**Picking one crystal from crystals that contain phosphorus by its band gap**

Target: a band gap of 0.27 eV, within 0.04 eV, among 11 crystals that contain phosphorus. Calculations run one candidate at a time, with PW91 in GPAW. These calculations use structures previously relaxed with PBE. Each candidate is listed with its mean atomic mass, which is already known.

```
candidate	mean atomic mass (u)
AlGaIn2AsP3 (Pm)	61.77
Al2Ga4Sb3P3 (P-4m2)	65.92
CoP3 (Im-3)	37.96
TaNbAsP (Imm2)	94.94
GaInAsP (Pmc2_1)	72.61
Ni3Ag2P (R-3m)	70.47
Ga5AsP4 (Imm2)	54.74
Ga6AsP5 (P3m1)	54.01
Ta2NbP3 (P-6)	91.29
Al2GaB3P3N3 (P31m)	24.25
Fe4AsP (P4mm)	54.88
```

Among crystals that contain phosphorus, a higher mean atomic mass has mostly gone with a smaller band gap in earlier results, so that guides which candidate to try. Starting with TaNbAsP: 0.00 eV. That is below the target, so the next candidate should have a lower mean atomic mass: Ta2NbP3, whose mean atomic mass is 91.29 u. It gives 0.00 eV. Since the value is too low, GaInAsP is tried next for its lower mean atomic mass of 72.61 u. It gives 0.29 eV. This is the crystal sought, and the search ends.